Target: a mean nearest-neighbour distance of 2.6069 Å ± 0.0004 Å for NiCu5Sn2 (Pm). Setting varied: strain along [001] under uniaxial stress. Method: PET-OMat-S in UPET. Runs are available only at -0.8, 0, +0.8 and +1.6 %.

We begin at 0 % and obtain 2.6013 Å. The last result is too low. Given that stretching a crystal usually moves its atoms apart, the search continues with +0.8 %. The result there is 2.6041 Å. From the last two runs, a straight line places the target at roughly +1.60 %, so the nearest available setting, +1.6 %, is run next and gives 2.6068 Å. This meets the target of 2.6069 Å within the allowed deviation. No further runs are needed.